The target is an effective electron mass of 0.25 mₑ ± 0.02 mₑ. Among 13 crystals that contain sulfur, candidates are calculated one by one using LDA (GPAW 26.7.0). Structural relaxation was performed with r2SCAN before the property calculations. Earlier calculations give the band gap of each candidate:

| candidate | structure | band gap (eV) |
|---|---|---|
| Cd3HgS4 | Cm | 0.4 |
| Be3HgSe2S2 | Pmm2 | 1.4 |
| Na2GeS3 | Cmc2_1 | 2.1 |
| BeSO4 | F-43m | 6.0 |
| GaInCdS4 | Ama2 | 1.0 |
| ZnCd3S4 | Cm | 1.0 |
| LiInS2 | I4_1/amd | 0.8 |
| HgSO4 | F-43m | 1.8 |
| Sc2GeS4 | Cccm | 0.7 |
| Li2GeS3 | Cmc2_1 | 2.4 |
| In2TeS2 | I4_1md | 1.3 |
| SnSeS | Cc | 1.3 |
| ZnBeCdHgS4 | Cm | 0.6 |

The selection is guided by earlier results for crystals that contain sulfur: in these, band gap and effective electron mass mostly increase together.

For GaInCdS4, the first candidate, the calculated effective electron mass is 0.19 mₑ. The value falls short of the target. In2TeS2, whose band gap is larger at 1.3 eV, is calculated next. It gives 0.21 mₑ. The result is too low. Next is a crystal with a larger band gap: Be3HgSe2S2, with 1.4 eV. It gives 0.24 mₑ. This crystal meets the criterion. The search ends after three runs.